### Finding the strain along [010] under uniaxial stress that gives W2MoO9 (Cmmm) the wanted transverse strain

I looked for the strain along [010] under uniaxial stress at which W2MoO9 (Cmmm) has a transverse strain of 0.264 %, within 0.030 %. The runs used PBE in SIESTA. The calculations can only be done at -2, -1, +1 and +2 %, so those are the values to pick from.

The starting point was -1 %, which gave 0.130 %. We are too low at this point. It is known that a crystal that is stretched in one direction usually shrinks across it. That points to -2 %, which gives 0.267 %. This lies within the tolerance of the target. The search took two runs. Between the runs, an interpolation puts exactly 0.264 % near -1.98 %.